The task is to find the pressure at which the lattice parameter c of NaInB2C2 (P-3m1) reaches 9.14 Å, within 0.01 Å. We answer it with PBEsol calculations in GPAW. Here the available settings are 0, 1.5, 3 and 6 GPa, and results exist for no others.

A first calculation at 3 GPa yields 9.28 Å.

As the value we have is too high, we use the fact that pressure usually shortens the lattice parameters to decide where to go next. This points to 6 GPa, for which the calculation gives 9.14 Å. With this result inside the tolerance, the search is finished.